### A crystal with the chosen band gap on the k-point mesh among crystals of space group P31m that contain oxygen

This entry searches 9 crystals of space group P31m that contain oxygen for one with a band gap on the k-point mesh of 0.34 eV, allowing 0.07 eV. I calculate candidates in turn with PBE+U, using VASP. A gap below 0.1 eV counts as zero. For each candidate, the table below lists the formation energy from earlier calculations.

```json
[
  {"candidate": "V3Mn2Tl3O14", "formation energy (eV/atom)": -1.776},
  {"candidate": "Na3V5O14", "formation energy (eV/atom)": -2.325},
  {"candidate": "Sr5NiSn3O12", "formation energy (eV/atom)": -2.557},
  {"candidate": "Cs3Cr5O9", "formation energy (eV/atom)": -1.743},
  {"candidate": "V3In3Ni2O14", "formation energy (eV/atom)": -1.647},
  {"candidate": "Rb3Cr5O9", "formation energy (eV/atom)": -1.722},
  {"candidate": "Ba5NiSn3O12", "formation energy (eV/atom)": -2.474},
  {"candidate": "V2Mn3In3O14", "formation energy (eV/atom)": -1.817},
  {"candidate": "Rb3V3B2O12", "formation energy (eV/atom)": -2.459}
]
```

Among crystals of space group P31m that contain oxygen, the formation energy and the band gap on the k-point mesh have mostly moved in opposite directions in earlier results: where the formation energy is higher, the band gap on the k-point mesh is usually smaller. The search uses this as a guide.

Starting with Sr5NiSn3O12, the band gap on the k-point mesh is 2.01 eV.

Too high, so I pick Cs3Cr5O9, whose formation energy is higher at −1.743 eV/atom. Its result is 1.14 eV.

That is too high, so the next candidate should have a higher formation energy: V3In3Ni2O14, with −1.647 eV/atom. It gives 0.32 eV.

This is the crystal that was looked for, so the search ends here.